The question is which of 11 crystals of space group Imm2 reaches a net spin moment per atom of 0.35 μB, within 0.07 μB. Each candidate is calculated in turn, with PBE in the unnamed plane-wave code. The density of states near the Fermi level of every candidate is known from earlier calculations:

```
candidate   DOS within 0.2 eV of the Fermi level (states/eV per atom)
TiVO4                                                            0.44
BaRu2SnO6                                                        0.64
BaRu2PbO6                                                        0.41
BaSrRu2O6                                                        0.40
HfTiTaO6                                                         0.55
Co4NiRh2                                                         1.33
Zn3Cu2O5                                                         0.48
Fe2CoNi                                                          1.00
MnCoRu2                                                          1.19
MnFe2Co                                                          0.98
ZrNb2Cr2N5                                                       0.42
```

Guide for the search: in earlier results for crystals of space group Imm2, the net spin moment per atom is mostly larger where the density of states near the Fermi level is higher.

The first candidate, ZrNb2Cr2N5, gives 0.51 μB.

Above the target. Next candidate: BaSrRu2O6, with a lower density of states near the Fermi level of 0.40 states/eV per atom. Result: 0.38 μB.

This is the crystal we were looking for. No further candidate is needed.